Let us find the share of P replaced by N at which Ga2AsP (P3m1) reaches a lattice parameter c of 6.0466 Å, to within 0.0200 Å. We try settings one at a time, calculating each with the unnamed code at the r2SCAN level. For this exercise, a calculation can be done at 0, 33.3, 66.7 and 100 %, but not in between or beyond these values.

As a starting point we take 66.7 %, which gives 6.1072 Å.
The value is above the target, but a single run does not show the direction. A second run at 33.3 % gives 6.2686 Å.
We went the wrong way. Switching to 100 %, on the opposite side, gives 5.9928 Å.
Here the search runs out of settings. Between the neighbours 66.7 % and 100 % the result passes through 6.0466 Å, but neither lands within the tolerance. We report 100 % as the closest, with 5.9928 Å, and note that a straight line between the two results meets the target at about 84 %.